Finding the biaxial strain in the (001) plane that gives PtSi (Pnma) the wanted density

At which biaxial strain in the (001) plane does the density of PtSi (Pnma) reach 11.76 g/cm³, within 0.02 g/cm³? We answer this with PBE calculations in VASP 6.6.1. We can run the calculations only at -1.2, 0, +1.2 and +2.4 %.

Our first run uses 0 % and returns 12.06 g/cm³.

The current value is too high. Physics tells us that stretching a crystal usually lowers its density. On that basis we pick +2.4 % next and get 11.75 g/cm³. With this result inside the tolerance, the search is complete.